I searched for the thickness of a film with (11-20) faces that gave ZnCdO2 (P3m1) a mean nearest-neighbour distance of 1.9557 Å within 0.0010 Å, calculating each setting with PBEsol in Quantum ESPRESSO. I was limited to runs at 5.1, 6.8, 8.4 and 10.1 Å, so no intermediate settings were tried.

My first run was at 10.1 Å. It gave 1.9844 Å.
The result from the first run, made at an end setting, was too high. Because no setting existed past that end, the search could only continue in one direction, and 6.8 Å gave 1.9647 Å.
That moved in the right direction but fell short, so I went further, to 5.1 Å, which gave 1.9552 Å.
This was within tolerance. The run at 5.1 Å gave 1.9552 Å, close enough to 1.9557 Å, and the search took three runs.